Screening of crystals of space group P-3m1 for maximum zone-centre phonon frequency without LO shift

Which of 10 crystals of space group P-3m1 has a maximum zone-centre phonon frequency without LO shift of 573.48 cm⁻¹, within 20.00 cm⁻¹? The maximum zone-centre phonon frequency without LO shift is calculated for one candidate at a time with PBE in VASP. For each candidate, the bulk modulus from earlier calculations is as follows.

| candidate | bulk modulus (GPa) |
|---|---|
| CsTlCl2 | 14.9 |
| ReMoP2 | 232.8 |
| CsAu3O2 | 9.2 |
| Ti2MoN3 | 295.8 |
| Rb2PtSi2 | 21.0 |
| Ta2VC3 | 308.2 |
| CsTlBr2 | 12.9 |
| Ge2PbS3 | 58.8 |
| CsTlI2 | 10.6 |
| SiGe | 73.9 |

The choice is guided by earlier results for crystals of space group P-3m1, in which the maximum zone-centre phonon frequency without LO shift is mostly higher where the bulk modulus is higher.

Starting with Ge2PbS3, the result is 241.45 cm⁻¹.

Since the value is too low, ReMoP2 follows, with its higher bulk modulus of 232.8 GPa. The result is 439.72 cm⁻¹.

Too low, so the search turns to a higher bulk modulus, choosing Ta2VC3 (308.2 GPa), which gives 659.96 cm⁻¹.

From the last two results, a linear estimate gives a bulk modulus of about 278.6 GPa. The closest candidate left is Ti2MoN3 (295.8 GPa), which gives 579.58 cm⁻¹.

This crystal is therefore the one sought, and the search ends.